I go through 12 crystals of two elements one by one, calculating the minimum direct gap with r2SCAN in GPAW, until one is within 0.200 eV of 0.847 eV. Table of formation energy for the candidates, taken from earlier calculations:

```
candidate         formation energy (eV/atom)
CsBr (CsCl type)                       −2.13
Si3Ge5 (P-43m)                          0.02
Si9C (I-4)                              0.06
GeO2 (rutile)                          −1.82
Si7Sn9 (Cm)                             0.14
BaAs (P-6m2)                           −1.24
RbO (P6_3/mmc)                         −1.06
Al3Ru (P4_2/mnm)                       −0.52
Ta2O5 (Pbam)                           −2.96
ZnP2 (Pna2_1)                          −0.34
KI (CsCl type)                         −1.78
Y2O3 (Pbcn)                            −3.84
```

Earlier results for crystals of two elements show that those with a higher formation energy mostly have a smaller minimum direct gap. I use this to choose the next candidate.

For RbO, the first candidate, the minimum direct gap is 2.854 eV. That is above the target. I move to a higher formation energy and take Si7Sn9 (0.14 eV/atom), which gives 0.165 eV. Taking the last two results as a straight line, the target lies at a formation energy near −0.16 eV/atom, so I calculate Si3Ge5 (0.02 eV/atom) next: 0.754 eV. This crystal meets the target of 0.847 eV, and the search is over.